For Y3AlO6 (R3), we look for the pressure that brings the mean nearest-neighbour distance to 2.0176 Å, allowing a tolerance of 0.0030 Å. Each run is a PBEsol calculation in VASP. Keep in mind that runs are possible at 0, 3, 6, 9 and 12 GPa and at no other settings.

The first run, at 0 GPa, gives 2.0307 Å.

The result is too high. Physics helps with the next choice here: pressure usually brings the atoms closer together. Following this, we move to 6 GPa, which gives 2.0031 Å.

A linear estimate from the last two runs points to about 2.8 GPa. The nearest setting we can use is 3 GPa, and it gives 2.0164 Å.

That lies close enough to the target of 2.0176 Å, and the search is complete after three runs.